Here is how I searched 14 films that contain indium for a work function of 3.94 eV, within 0.07 eV. The runs used PBE in VASP, one candidate at a time. From earlier calculations, the candidates have the following mean nearest-neighbour distances.

```
candidate        crystal structure                     film  mean nearest-neighbour distance (Å)
In2AgAu(0001)                    –   7 Å, In at the surface                                2.924
InAg(11-20)                WC type                    8.1 Å                                2.878
Al2GaInCu2(110)                  –   9 Å, Ga at the surface                                2.521
Lu2Ga3In3(111)                   –  10 Å, In at the surface                                2.938
InP(10-10)               NiAs type                    6.7 Å                                2.742
LaIn2Bi(111)                     –   9 Å, In at the surface                                3.309
YIn3(111)               Cu3Au type                    5.4 Å                                3.065
In2Au3Bi(010)                 C2/m                   10.8 Å                                2.895
Al5In(010)                    C2/m                   18.2 Å                                2.867
In3BiSb2(100)                    –   7 Å, Sb at the surface                                3.132
InAg2(11-20)                  R-3m                    4.7 Å                                2.852
In3Ni2(0001)                 P-3m1                    5.4 Å                                2.699
TaInS2O2(100)                 Cmmm                   10.1 Å                                2.134
In3Sn2(110)                   C2/m                    9.2 Å                                3.088
```

Earlier results help here. For films that contain indium, those with a larger mean nearest-neighbour distance mostly show a smaller work function. So the mean nearest-neighbour distance guides the search.

I started with In3Ni2(0001), which gave 4.28 eV. Too high. Next was Al5In(010), with a larger mean nearest-neighbour distance of 2.867 Å. The result was 4.12 eV. Drawing a straight line through the last two points gives a mean nearest-neighbour distance of roughly 3.056 Å. YIn3(111), at 3.065 Å, is the nearest one left. It gave 3.50 eV. A linear estimate from the last two results points to a mean nearest-neighbour distance near 2.924 Å. The closest remaining candidate is In2AgAu(0001) (2.924 Å). The result was 3.95 eV. That matches 3.94 eV within the tolerance. This is the one. It took four runs.